At which biaxial strain in the (110) plane does SiC (zinc blende) have a density of 3.30 g/cm³? A deviation of up to 0.01 g/cm³ is accepted. The search uses PET-OMAD-S calculations run in UPET 0.3.1. Calculations can be performed at -2.25, -1.5, -0.75 and 0 % and at no other setting.

A first run at 0 % gives 3.22 g/cm³. The current value is too low. It is known that stretching a crystal usually lowers its density. The next setting is chosen on that basis. The run uses -1.5 %. It gives 3.30 g/cm³. The target of 3.30 g/cm³ is met within the tolerance. The search stops here.